We seek a crystal with a mean nearest-neighbour distance of 2.587 Å, within 0.020 Å, among 12 crystals of four elements. Each candidate is calculated in turn with PBEsol, using VASP.

The table below lists the candidates together with their mean atomic mass, which is already known.

<table>
<tr><th>candidate</th><th>structure</th><th>mean atomic mass (u)</th></tr>
<tr><td>HfNb2MoAs4</td><td>Pmm2</td><td>95.0</td></tr>
<tr><td>VMnPbAs</td><td>P3m1</td><td>97.0</td></tr>
<tr><td>Sr2MgWO6</td><td>Fm-3m</td><td>47.9</td></tr>
<tr><td>SrTiNi2As2</td><td>R3m</td><td>67.1</td></tr>
<tr><td>MnCuSO</td><td>Cm</td><td>41.6</td></tr>
<tr><td>Li2TaSbS6</td><td>R3</td><td>50.9</td></tr>
<tr><td>ZrFe2PbO6</td><td>R3</td><td>50.6</td></tr>
<tr><td>SrLiFeO3</td><td>P2/m</td><td>33.1</td></tr>
<tr><td>BaCaCd2O4</td><td>P4/mmm</td><td>58.3</td></tr>
<tr><td>Ti2NiPdSi4</td><td>Pm</td><td>46.6</td></tr>
<tr><td>Sc3AgAs2Se2</td><td>P-4m2</td><td>68.8</td></tr>
<tr><td>Si6Ge2PbC5</td><td>R3m</td><td>41.5</td></tr>
</table>

In crystals of four elements, the mean nearest-neighbour distance has mostly increased with the mean atomic mass in earlier results. The search relies on this tendency when choosing candidates.

For the first candidate, Ti2NiPdSi4, the mean nearest-neighbour distance is 2.405 Å. The value falls short of the target, so the search moves to a higher mean atomic mass. The next candidate, SrTiNi2As2, has 67.1 u. It yields 2.429 Å. Too low a value calls for a higher mean atomic mass. The candidate Sc3AgAs2Se2, with 68.8 u, is calculated next and gives 2.588 Å. This is the crystal that was looked for. No further candidate needs to be examined.